For Si3Ge4Sn (I-42m), the share of Si replaced by Pb is varied until the volume per atom reaches 22.83 Å³, within 0.40 Å³. Each value comes from PBEsol in the unnamed code. Runs are only possible at the settings 0, 33.3, 66.7 and 100 %.

Starting at 100 %, the result is 30.85 Å³.

33.3 % is tried next and gives 25.09 Å³. It was the only direction left, because the first run used an extreme setting and its value was too high.

A linear estimate from the last two points puts the target near 7 %. We run at 0 %, the closest setting, and get 22.83 Å³.

This matches the target of 22.83 Å³ within tolerance. The search stops after three runs.